A transverse speed of sound of 2.22 km/s, to within 0.09 km/s, is the aim of a search among 10 crystals of three elements. Candidates are calculated one at a time with MACE-MPA-0 in MACE. Earlier calculations give the following values of the mean nearest-neighbour distance for the candidates.

```
candidate                   mean nearest-neighbour distance (Å)
AlCoAg (P3m1)                                            2.5385
MnReSb8 (P1)                                             2.6420
NiRh2Ru (P3m1)                                           2.5790
CsHgCl3 (cubic perovskite)                               2.9268
VGaO4 (Cmmm)                                             1.9095
W3Mo2Si10 (Fmmm)                                         2.6079
MnCoSb (I-4m2)                                           2.5397
Co8CN (Fm-3m)                                            1.9896
TaPO5 (P4/nmm)                                           1.6210
TiCoMo (Ima2)                                            2.4794
```

Among crystals of three elements, a lower transverse speed of sound is mostly seen where the mean nearest-neighbour distance is larger, according to earlier results. This guides the selection.

For MnReSb8, taken first, the transverse speed of sound is found to be 1.91 km/s. The result falls short of the target, and a candidate with a smaller mean nearest-neighbour distance is therefore chosen, namely AlCoAg (2.5385 Å). It yields 2.24 km/s. This crystal matches the target of 2.22 km/s, and the search is stopped.